Problem: for BaSrO2 (R-3m), which biaxial strain in the (11-20) plane brings the density to 5.84 g/cm³ within 0.01 g/cm³? Each trial is a rigid-ion Morse calculation in LAMMPS. We may compute the crystal at -3.6, -2.4, -1.2 and 0 % and at no other setting.

At 0 %, the first run gives 5.67 g/cm³. With the value too low and given that stretching a crystal usually lowers its density, the search moves to -2.4 %. Result: 5.84 g/cm³. This matches 5.84 g/cm³ within the tolerance, which ends the search.